### Finding the strain along [100] under uniaxial stress that gives CuSiP2 (I-42d) the wanted volume per atom

Using r2SCAN in VASP, we search for the strain along [100] under uniaxial stress that gives CuSiP2 (I-42d) a volume per atom of 17.686 Å³, within 0.002 Å³. Calculations were possible only at -3.6, -2.4, -1.2 and 0 %.

We start at -1.2 %, which gives 17.680 Å³.

The value so far is too low. Since stretching a crystal usually gives it more volume, the next setting should lie on the side that corrects this, so we try 0 %, which gives 17.685 Å³. The result is within the tolerance, so the search is complete after two runs in total.